## Locating a required formation energy among crystals that contain aluminium

Target: a formation energy of -0.940 eV/atom ± 0.100 eV/atom. Candidates: 11 crystals that contain aluminium. Method: PBE, SIESTA, one candidate per run. Below is the known mean atomic mass of every candidate.

| candidate | structure | mean atomic mass (u) |
|---|---|---|
| NbAlO4 | C2/m | 30.6 |
| AlIn2SbAs2 | P3m1 | 88.0 |
| Nb3AlPtMo3 | R3 | 98.6 |
| Al3RhRu2 | P-3m1 | 64.3 |
| AlAgRhRu | F-43m | 84.7 |
| YAlO3 | R32 | 32.8 |
| Sc2AlGa3N6 | Cm | 34.2 |
| Li5Al4 | P-3m1 | 15.8 |
| YAl2Si2 | P-3m1 | 39.8 |
| Al2Ga2GeO8 | C2/m | 30.3 |
| AlCd | R-3m | 69.7 |

Within crystals that contain aluminium, the mean atomic mass and the formation energy have so far tended to rise together, those with a higher mean atomic mass mostly having a higher formation energy. This informs the selection.

The first candidate is YAlO3, and its formation energy comes out at -3.142 eV/atom. The result falls short of the target. The next candidate therefore has a higher mean atomic mass: AlAgRhRu (84.7 u), which gives -0.037 eV/atom. Linear estimate from the last two results: a mean atomic mass of about 69.6 u. The closest candidate left is AlCd, at 69.7 u, which gives 0.101 eV/atom. The outcome for AlCd runs counter to the expected tendency. Clearly more than the mean atomic mass matters here. The search is continued. Since the value lies above the target, YAl2Si2 is chosen for its lower mean atomic mass of 39.8 u. Its result is -0.401 eV/atom. This is too high, so a crystal with a lower mean atomic mass is taken next: Sc2AlGa3N6, with 34.2 u. It gives -0.982 eV/atom. This crystal is therefore the one sought, and no further candidates are examined.